Search among crystals that contain zinc for a target mean nearest-neighbour distance

A search was made among 12 crystals that contain zinc for a mean nearest-neighbour distance of 2.1449 Å, within 0.0300 Å, with each candidate calculated in turn using PET-MAD-S 1.6+D3(BJ) in UPET. Values of the mean atomic mass, already known for every candidate, are given in the table below.

```
candidate,mean atomic mass (u)
MgZnF4 (I4_1md),27.6
Zn2Cd4Te3S3 (C2),88.3
MgZnAsF (P-6m2),45.9
ZnCdH2F2 (Cmmm),36.3
ZnO (zinc blende),40.7
ZnGeN2 (P2_1/c),41.5
MgZn3S4 (P3m1),43.6
MgZnCl4 (P-4m2),38.6
ZnCd3S4 (P-43m),66.4
Ba2ZnMoO6 (Fm-3m),53.2
ZnPbTeSe (R3m),119.8
BaZnPF (P4/nmm),63.2
```

Earlier results for crystals that contain zinc showed that those with a higher mean atomic mass mostly had a larger mean nearest-neighbour distance, and this guided the choice of candidates.

The first candidate was Zn2Cd4Te3S3, whose mean nearest-neighbour distance came out as 2.5143 Å. To lower the result, a candidate with a lower mean atomic mass was selected, namely Ba2ZnMoO6 (53.2 u). It gave 2.1293 Å. With this result the search was complete, as the crystal met the target.